Effect of pressure on the lattice parameter a of CoNi3Si8 (Pmmm)

Target: a lattice parameter a of 3.73 Å for CoNi3Si8 (Pmmm), within 0.01 Å. Setting varied: pressure. Method: PET-OMat-S in UPET. Values are available at 0, 5, 10 and 15 GPa. Other settings have no entries.

The first run, at 0 GPa, gives 3.81 Å. The current value is too high. The next setting is 5 GPa, because pressure usually shortens the lattice parameters. The result is 3.77 Å.

A straight line through the last two runs reaches the target at about 10.0 GPa. The nearest available setting is 10 GPa. It gives 3.74 Å. That is within the tolerance. In total the search took three runs.

The table below lists all runs described above, in the order they were made.

```
pressure (GPa)  a (Å)
0                3.81
5                3.77
10               3.74
```